The task is to find out at which share of Sb replaced by Bi the mean nearest-neighbour distance of ScSb (rock salt) equals 2.9200 Å, within 0.0030 Å, using calculations with PET-OMAD-S in UPET. For this question, the runs are limited to 0, 25, 50, 75 and 100 %. Other settings cannot be computed here.

At 50 %, the first calculation gives 2.9329 Å. Too high. To see which way the value moves, we need a second run, this time at 0 %. It gives 2.9013 Å. If we draw a straight line through the last two results, it hits the target at about 30 %. We run the nearest available setting, 25 %, and get 2.9180 Å. Good, that lies within the tolerance of the target value. The search ends here.